### A crystal with a chosen Young's modulus among crystals that contain sulfur

Which of 10 crystals that contain sulfur has a Young's modulus of 51.27 GPa, within 0.80 GPa? Each candidate is calculated in turn. The calculations use PET-MAD-S 1.6+D3(BJ) in UPET. For each candidate, the volume per atom is known from previous calculations. The table collects these values.

| candidate | structure | volume per atom (Å³) |
|---|---|---|
| MgCd7Te2Se2S4 | Pm | 27.7 |
| Hf4PtSe2S8 | Cm | 22.4 |
| BaSr7Zn4S12 | Pm | 23.6 |
| Si2SeS3 | Cm | 25.5 |
| Cd3Hg2Se2S3 | R3m | 26.6 |
| InS | Pnnm | 23.9 |
| ZnHgSeS | R3m | 23.9 |
| InS | C2/m | 22.9 |
| ZrHfSe2S2 | P3m1 | 23.8 |
| In3TeSeS | Cm | 30.6 |

Earlier results cover crystals that contain sulfur. In them, a lower Young's modulus usually accompanies a larger volume per atom. That trend guides which candidate comes next.

A first calculation for Si2SeS3 gives 18.59 GPa.

That is too low. The next candidate has a smaller volume per atom. It is Hf4PtSe2S8, with a volume per atom of 22.4 Å³. It gives 53.27 GPa.

A straight line through the last two results puts the target at a volume per atom of about 22.6 Å³. Of the remaining candidates, InS (C2/m) comes nearest, at 22.9 Å³. It gives 50.86 GPa.

It matches the target of 51.27 GPa. The search stops after three runs.